**Search over strain along [110] under uniaxial stress for the transverse strain of ZnTe (zinc blende)**

Calculations with CHGNet 0.3.0+D3(BJ) in the chgnet package were used to find the strain along [110] under uniaxial stress at which the transverse strain of ZnTe (zinc blende) came to -0.77 %, to within 0.10 %. Runs were available for -2.4, -1.2, +1.2 and +2.4 %, and only for these.

A first run was made at +1.2 %. It gave -0.49 %.

The result up to this point was too high, and a crystal that is stretched in one direction usually shrinks across it. The search accordingly moved to +2.4 %, where the value was -1.04 %. Between the neighbouring settings +1.2 % and +2.4 %, the results bracketed the target of -0.77 %, yet neither lay within the tolerance. The nearer of the two was +2.4 %, at -1.04 %. Interpolating in a straight line gave about +1.8 % for the target.